For ThPd3 (P6_3/mmc), the share of Th replaced by Hf is to be found at which the Young's modulus equals 191.5 GPa within 3.0 GPa. Runs are made with MACE-MPA-0 in MACE. Runs are limited to the following settings: 0, 25, 50 and 75 %.

The initial run is carried out at 50 % and gives 165.2 GPa. As the result is too low and a single run does not indicate the direction, a second calculation is performed at 0 %, yielding 137.4 GPa. On a straight line through the last two results the target lies near 97 %. This is approximated by 75 %, which gives 192.0 GPa. Agreement with the target within the tolerance is reached, and the search is closed, three runs having been made.